The question is at which biaxial strain in the (001) plane the maximum zone-centre phonon frequency without LO shift of MgZnO2 (P4/mmm) reaches 557 cm⁻¹, within 3 cm⁻¹. Calculations with LDA+U in Quantum ESPRESSO 7.5 answer it. Runs are available only at -3, -1.5, 0, +1.5 and +3 %.

Run one is at -3 % and gives 501 cm⁻¹.

The starting setting was the most extreme one available. Its value fell short of the target. Settings on the far side do not exist, so the search moved the other way. With -1.5 %, the value is 502 cm⁻¹.

The last change helped, but not enough. The next setting is 0 %. There the value is 520 cm⁻¹.

A linear estimate from the last two runs puts the target near +3.1 %. The closest setting is +3 %, which gives 559 cm⁻¹.

The target of 557 cm⁻¹ is reached within the tolerance. The search ends here after four runs.

All runs are listed below in the order they were made.

| strain (%) | max. phonon at Γ, no LO shift (cm⁻¹) |
|---|---|
| -3 | 501 |
| -1.5 | 502 |
| 0 | 520 |
| 3 | 559 |